Calculations with PW91 in SIESTA, made for one candidate at a time, are to find which of 12 films that contain silicon has a work function of 4.47 eV, within 0.04 eV.

Earlier calculations give the mean nearest-neighbour distance of each candidate, as listed below.

```
candidate,crystal structure,film,mean nearest-neighbour distance (Å)
TiPdSi2(100),Pmn2_1,7.8 Å,2.51
TiSiGe(010),–,"8 Å, Ge at the surface",2.53
HfSi(10-10),NiAs type,9.6 Å,2.68
SiGe2Pb3(11-20),P3m1,6.8 Å,2.73
Ti2Si2GeSn(010),–,"8 Å, Sn at the surface",2.56
NiSi(001),P2_13,8.9 Å,2.34
CoAuSi2(010),Pmn2_1,5.5 Å,2.35
Ti4PdSi(11-20),P-6m2,6.7 Å,2.56
PtIrSi2(010),P2_1/m,7.1 Å,2.38
Ti2TaSi2Ge(010),–,"8 Å, Ta at the surface",2.52
PtSi(001),Pnma,6.0 Å,2.43
Ti2Si2GeC(010),–,"8 Å, C at the surface",2.35
```

The choice of candidates rests on earlier results for films that contain silicon: in these, a larger mean nearest-neighbour distance usually comes with a smaller work function. For NiSi(001), the first candidate, the calculated work function is 4.62 eV. Too high a result calls for a larger mean nearest-neighbour distance. The choice falls on PtIrSi2(010), whose mean nearest-neighbour distance is 2.38 Å, and it gives 4.73 eV. Against the rule of thumb, PtIrSi2(010) moved the value away from the target. The mean nearest-neighbour distance alone does not decide the result, and the search continues. Since the value is too high, PtSi(001) is chosen next for its larger mean nearest-neighbour distance of 2.43 Å. It yields 4.66 eV. The value exceeds the target, so the search moves to a larger mean nearest-neighbour distance, taking TiPdSi2(100) (2.51 Å). Its result is 4.49 eV. This crystal is therefore the one sought, and the search ends.